The question here is which of 9 crystals that contain tellurium has a minimum direct gap of 0.793 eV, within 0.040 eV. We calculate the minimum direct gap one candidate at a time with PBE+D4 in CP2K 2026.2. The geometry of each crystal comes from an earlier relaxation with PBE+D3(BJ). Here is the mean atomic mass of each candidate, known before the search starts.

| candidate | mean atomic mass (u) |
|---|---|
| In4TeSe2S (Cm) | 97.11 |
| Ga2TeSe (P3m1) | 86.50 |
| GaTe (C2/m) | 98.66 |
| Ga4TeSe3 (P3m1) | 80.43 |
| Sb2Te2Se (R3m) | 115.54 |
| Ga4Te2SeS (P3m1) | 80.64 |
| Ga4TeSe2S (P2/m) | 74.56 |
| Al4Te2SeS (P3m1) | 59.27 |
| GaTeCl (Pnnm) | 77.59 |

To choose the next candidate, we lean on earlier results for crystals that contain tellurium, which show that those with a higher mean atomic mass mostly have a smaller minimum direct gap.

First up is Sb2Te2Se, with a minimum direct gap of 0.208 eV. As the result falls short of the target, GaTe, with a lower mean atomic mass of 98.66 u, is calculated next and gives 0.781 eV. That settles it: this is the crystal we were looking for, found after two runs.